The task: among 9 crystals that contain hydrogen, find one with a band gap of 2.46 eV, within 0.10 eV. Each candidate is calculated in turn with WC in FLEUR. Before these calculations, the crystal structures had been relaxed with another method, PBEsol. For every candidate, the mean atomic mass is known in advance:

```
candidate,mean atomic mass (u)
AlH3 (R-3c),8
Cs2HF (P4/mmm),71
SrIn2H2 (P-3m1),64
Mg2RuH6 (Fm-3m),17
ZrH2 (fluorite),31
Ca2HN (P-3m1),24
AlHO2 (Pa-3),15
BaLiH3 (cubic perovskite),29
Ag2PdH2 (I4/mmm),65
```

For crystals that contain hydrogen, earlier results help. When the mean atomic mass is higher, the band gap is mostly smaller. The choice follows this trend.

The search begins with Ag2PdH2. It gives 0.00 eV. Too low. We move to a lower mean atomic mass and pick ZrH2 (31 u). The result is 0.00 eV. Below target, so the search turns to a lower mean atomic mass. AlH3 has 8 u and gives 2.42 eV. The search ends with AlH3. Its value of 2.42 eV lies within the tolerance. Total: three runs.